# Screening crystals of three elements for a target value of the electronic permittivity

From 11 crystals of three elements, a crystal is to be identified whose electronic permittivity is 7.94, within 0.20. The electronic permittivity is obtained one candidate at a time from PBEsol calculations in VASP.

The table below lists the band gap of each candidate, as obtained in earlier calculations.

| candidate | structure | band gap (eV) |
|---|---|---|
| MgIn2O4 | spinel | 1.90 |
| ZnBeSe2 | R3m | 2.23 |
| K2PdC2 | P-3m1 | 1.33 |
| CsAlS2 | Fd-3m | 1.88 |
| Na3BrCl2 | Immm | 4.42 |
| LiGaC | half-Heusler | 0.93 |
| NaNbO3 | R3m | 2.24 |
| AlInS3 | R3c | 1.59 |
| ScSbO4 | Cmmm | 1.54 |
| KAgBr2 | Pmmn | 1.92 |
| SrCa2As2 | P-3m1 | 1.43 |

The choice is guided by earlier results for crystals of three elements: where the band gap is larger, the electronic permittivity mostly takes a smaller value.

The search begins with MgIn2O4. Its electronic permittivity is calculated to be 3.99. To raise the result, the search moves to a smaller band gap: LiGaC, with 0.93 eV, gives 8.68. The last two results, joined by a straight line, point to a band gap of about 1.08 eV. The nearest candidate left is K2PdC2 (1.33 eV), which gives 5.67. The search therefore ends without a match. On the evidence of the results so far and the rule that guided the search, the wanted crystal should have a band gap between 0.93 eV and 1.33 eV, yet none of the untried candidates falls within that interval. The closest value obtained was that of LiGaC, at 8.68.